Using HSE06@PBE in GPAW, we look for the thickness of a film with (10-10) faces at which the electron affinity of Rb2SnF6 (P-3m1) equals 1.67 eV to within 0.02 eV. Before the calculations, all structures were relaxed with a different method, PBE. Keep in mind that calculations are available only at 5.4, 10.7, 16.1 and 21.4 Å, so the answer has to be one of these settings.

A first run at 5.4 Å gives 1.43 eV. A value that is too low at an extreme setting leaves only one direction open. Accordingly, 16.1 Å was examined next, and it gave 1.71 eV.

With the target bracketed by 5.4 Å and 16.1 Å, we choose 10.7 Å between them and get 1.66 eV. This is within the tolerance, so the search stops here.